The question here is which pressure brings the band gap of BAsO4 (I-4) to 6.487 eV within 0.010 eV. It is answered with HSE06+D3(BJ) calculations in VASP 6.6.1. Before these calculations, the structures were relaxed with a different method, PBEsol. The choice is limited to 0, 2.5, 5 and 10 GPa, because runs were possible only at these settings.

We start at 10 GPa, which gives 6.512 eV. With the first run at the limit of the range and its value too high, only the settings on the far side were left to try. 5 GPa came next and gave 6.508 eV. The value approached the target but did not reach it, so 0 GPa is tried next and gives 6.392 eV. The target lies between the results at 0 GPa and 5 GPa, so the next run is at 2.5 GPa, between them. It gives 6.455 eV. Both 2.5 GPa and 5 GPa miss the target of 6.487 eV, one from above and one from below, and no setting lies between them. The closer one is 5 GPa, which gave 6.508 eV. Drawing a straight line between the two results gives about 4.0 GPa for the target.